This section searches 10 crystals that contain potassium for a crystal with a mean nearest-neighbour distance of 2.976 Å, to within 0.040 Å. Each candidate in turn is calculated in UPET with PET-MAD-S 1.6+D3(BJ).

For every candidate the mean atomic mass is known in advance. The values are given below.

```
candidate,structure,mean atomic mass (u)
KTaO3,R-3,53.61
KAgTe,P4/nmm,91.52
K4BeAs2,R-3m,45.04
K2AlAgCl6,Fm-3m,42.57
CsKAgSbCl6,F-43m,61.43
KClO3,P2_1/m,24.51
K2CdCl2F2,P4/mmm,42.79
K4HgAs2,R-3m,72.40
KLiTa2O6,R32,50.39
K5CuS3,P-62m,39.47
```

For crystals that contain potassium, earlier results link a higher mean atomic mass to a larger mean nearest-neighbour distance in most cases. The choice of the next candidate follows this rule.

We begin with K4BeAs2, which gives 2.788 Å. The result lies below the target. The next candidate therefore has a higher mean atomic mass, namely KTaO3 at 53.61 u, and gives 2.075 Å. With KTaO3, the result departs from the target rather than approaching it. This shows that the mean atomic mass is not all that matters, and the search continues. Being too low, the value points to a higher mean atomic mass. Accordingly, KAgTe (91.52 u) is calculated next, giving 3.102 Å. This is too high, so a crystal with a lower mean atomic mass comes next: K4HgAs2, with 72.40 u. It gives 2.971 Å. This crystal is the one sought, and the search ends after four runs.